Finding a crystal with a chosen effective electron mass among crystals that contain magnesium

In this example we had 15 crystals that contain magnesium and wanted to find one with an effective electron mass of 0.200 mₑ, within 0.010 mₑ. We calculated the effective electron mass with PBEsol+D3(BJ) in SIESTA 5.4.2, one candidate at a time. The following table shows the minimum direct gap for each candidate, taken from earlier calculations.

\begin{tabular}{lr}
\hline
candidate & minimum direct gap (eV) \\
\hline
MgAl2SiO6 (P-3m1) & 1.507 \\
Ca2MgO3 (P-3m1) & 4.495 \\
MgS (rock salt) & 4.010 \\
Mg5ZnO6 (Cmmm) & 3.933 \\
Mg3ZnO4 (Pm-3m) & 3.500 \\
Mg3BeHg3Te7 (R3m) & 0.563 \\
KMgSb (P4/nmm) & 1.405 \\
Mg2ZnCdSe4 (P3m1) & 1.468 \\
MgCdS2O8 (Amm2) & 4.544 \\
MgBeSe2 (P6\_3mc) & 2.808 \\
CaMg2As2 (P-3m1) & 1.727 \\
Mg4ZnO5 (Immm) & 3.651 \\
MgO (rock salt) & 4.676 \\
MgGeO3 (C2/c) & 2.565 \\
Mg4CdTeS4 (R3m) & 0.740 \\
\hline
\end{tabular}

From earlier results we knew that, for crystals that contain magnesium, the effective electron mass mostly rose with the minimum direct gap. So when we needed a larger effective electron mass, we looked at candidates with a larger minimum direct gap.

We began with Mg5ZnO6 and obtained an effective electron mass of 0.319 mₑ. The result was above the target. We therefore picked MgBeSe2, with a smaller minimum direct gap of 2.808 eV, and got 0.196 mₑ. Since this matched the target of 0.200 mₑ closely enough, we had found the crystal we wanted.